# Choosing among films with (110) faces by surface energy

The task is to find, among 9 films with (110) faces, one with a surface energy of 0.536 J/m² within 0.090 J/m². Candidates are calculated one after another using vdW-DF-C09 in SIESTA. The following table gives the mean nearest-neighbour distance for each candidate, as found in earlier calculations.

```
candidate     crystal structure    film  mean nearest-neighbour distance (Å)
MgZnO2(110)              P4/mmm   8.6 Å                                2.116
GaAs(110)           zinc blende  12.1 Å                                2.467
InNi2Sn(110)            Heusler   6.7 Å                                2.653
CdTe(110)           zinc blende   9.3 Å                                2.788
InSb(110)           zinc blende   6.9 Å                                2.853
GaAgSe2(110)              I-42d   8.4 Å                                2.462
Ga4Ni3(110)                C2/m  10.9 Å                                2.392
V(110)                      bcc   4.2 Å                                2.392
MoSi2(110)               I4/mmm   6.8 Å                                2.567
```

Among films with (110) faces, a larger mean nearest-neighbour distance has mostly gone with a lower surface energy in earlier results. This helps us decide which candidate to try.

Our first candidate, MoSi2(110), gives 2.694 J/m². The value lies above the target, and the next choice is therefore InSb(110), with a larger mean nearest-neighbour distance of 2.853 Å. Its result is 0.562 J/m². The target of 0.536 J/m² is met within the tolerance, so this is the crystal we wanted.